Dependence of the strain normal to the plane of HfH2 (I4/mmm) on the biaxial strain in the (001) plane

The question here is which biaxial strain in the (001) plane gives HfH2 (I4/mmm) a strain normal to the plane of -2.082 %, within 0.200 %. It is answered by a series of RPBE calculations in SIESTA 5.4.2. Calculations are available only at the settings -1.6, -0.8, +0.8 and +1.6 %.

The first run, at -0.8 %, gives 1.170 %. At this stage the value was too high. It is known that a crystal that is stretched in a plane usually gets thinner across it. The search therefore turned to +1.6 %, and the result was -2.028 %. Since this value is within the tolerance of the target value, no further runs are needed.